The aim is to establish, by PBE calculations in VASP, the biaxial strain in the (001) plane at which the volume per atom of Sr3Ti2SnO9 (P4/mmm) equals 13.683 Å³ to within 0.040 Å³. Calculations can only be run at the following settings: 0, +1.5, +3 and +4.5 %.

The first run, at 0 %, gives 12.808 Å³. The value so far is too low. Since stretching a crystal usually gives it more volume, the next setting is +1.5 %, on the side this indicates. It gives 13.082 Å³. On a linear estimate the target lies at roughly +4.8 %, so the next run was at +4.5 %. It gives 13.665 Å³. That lies within tolerance, and no further runs are needed.